The biaxial strain in the (001) plane required for NaLiIn4Ag2S8 (C2) to have a density of 3.97 g/cm³, within a tolerance of 0.01 g/cm³, is found through a series of r2SCAN calculations in the unnamed code. Calculations are available only at the settings 0, +1.5, +3 and +4.5 %.

The search begins at 0 %, where the result is 4.04 g/cm³. It is known that stretching a crystal usually lowers its density. As the result so far is too high, the search moves to +3 %, where the value is 3.92 g/cm³. A straight line through the last two runs reaches the target at about +1.7 %. The nearest available setting is +1.5 %, which gives 3.98 g/cm³. The result therefore matches the target of 3.97 g/cm³ within the tolerance, and no further runs are needed.